### Reaching a chosen transverse strain in WMoSe3S (P3m1) by adjusting the strain along [11-20] under uniaxial stress

The target is a transverse strain of -0.120 % (within 0.020 %) for WMoSe3S (P3m1). Calculations with GFN1-xTB in tblite locate the required strain along [11-20] under uniaxial stress. The accessible settings are limited to -1.6, -0.8, +0.8 and +1.6 %.

Initially, at -0.8 %, the value is 0.113 %. Because a crystal that is stretched in one direction usually shrinks across it, a result that is too high points to +1.6 % as the next setting. This run gives -0.250 %.

The linear estimate from the last two runs is about +0.74 %. At +0.8 %, nearest to it, the result is -0.122 %. This lies within the tolerance of the target, so the search ends after three runs.